Effect of biaxial strain in the (0001) plane on the mean nearest-neighbour distance of Zn2TeS (R3m)

Calculations with PBE+D3(BJ) in GPAW locate the biaxial strain in the (0001) plane that brings the mean nearest-neighbour distance of Zn2TeS (R3m) to 2.4190 Å, within 0.0010 Å. Values exist only at 0, +0.75, +1.5 and +2.25 %, with no intermediate settings.

At 0 % the result is 2.4053 Å. With the current value too low, the search moves to +0.75 %, because stretching a crystal usually moves its atoms apart. This setting gives 2.4119 Å.

A straight line through the last two runs reaches the target at about +1.56 %, and the nearest available setting, +1.5 %, gives 2.4185 Å. The result matches the target of 2.4190 Å within the tolerance, so the search ends after three runs.